## Biaxial strain in the (001) plane and the mean nearest-neighbour distance of Zn5Pt3 (Pmm2)

Calculations with MACE-MPA-0 in MACE were used to find at which biaxial strain in the (001) plane the mean nearest-neighbour distance of Zn5Pt3 (Pmm2) came to 2.6253 Å, within 0.0005 Å. Only -0.75, 0, +0.75 and +1.5 % were available as settings for the runs.

The search began at +1.5 %, which gave 2.6226 Å. Starting from an extreme setting gave a value that was too low. With every remaining setting on one side, +0.75 % was tried next, and the result was 2.6255 Å. Since this lay within the tolerance, the search was complete.